The strain along [100] under uniaxial stress is varied until the maximum atomic spin moment of Ti3Al3Ru2 (Pmm2) equals 0.255 μB to within 0.008 μB. Each run is a calculation with PBE in Quantum ESPRESSO. Runs can be carried out at -1.6, -0.8, 0, +0.8 and +1.6 % only.

Starting at 0 %, the value obtained is 0.224 μB. The result lies below the target. To establish which way the value moves, a further run is made at +1.6 %. It yields 0.279 μB. A linear estimate based on the last two results places the target near +0.90 %. The run is made at the closest available setting, +0.8 %, and yields 0.250 μB. With 0.250 μB at +0.8 %, the target is reached, and no further runs are required.